At which share of Sr replaced by Ba does the lattice parameter c of Sr5Al9 (R-3m) reach 36.7097 Å, within 0.0500 Å? Calculations with PET-MAD-S 1.6 in UPET answer this. Calculations are available only at the following settings: 0, 20, 60, 80 and 100 %.

The search begins at 0 %, with a result of 35.6154 Å.
The opening run took the outermost setting and fell short of the target. This leaves a single direction open. Moving to 20 % gives 35.8190 Å.
The last step went the right way but not far enough, so 60 % comes next. It gives 36.4215 Å.
A straight line through the last two runs reaches the target at about 79 %. The nearest available setting is 80 %, which gives 36.5682 Å.
Drawing a straight line through the last two results puts the target near 99 %. At the nearest setting, 100 %, the result is 36.7065 Å.
Here the result meets the tolerance, and the search ends.